# Which biaxial strain in the (001) plane gives the wanted maximum zone-centre phonon frequency without LO shift for BaTiO3 (Amm2)

Target: a maximum zone-centre phonon frequency without LO shift of 497.09 cm⁻¹ for BaTiO3 (Amm2), within 0.40 cm⁻¹. I vary the biaxial strain in the (001) plane and calculate with PBEsol, using VASP. My choice is limited to 0, +1, +2 and +3 %.

Starting point 0 %. Result: 513.26 cm⁻¹. I started at one end of the available settings and the value was too high. Every remaining setting lies on one side. With +1 % the value is 505.38 cm⁻¹. The last two points, joined by a straight line, put the target near +2.1 %. Closest available: +2 %. It gives 498.17 cm⁻¹. Still short of the target. I move further, to +3 %: 497.21 cm⁻¹. +3 % meets the target with 497.21 cm⁻¹. I needed four runs.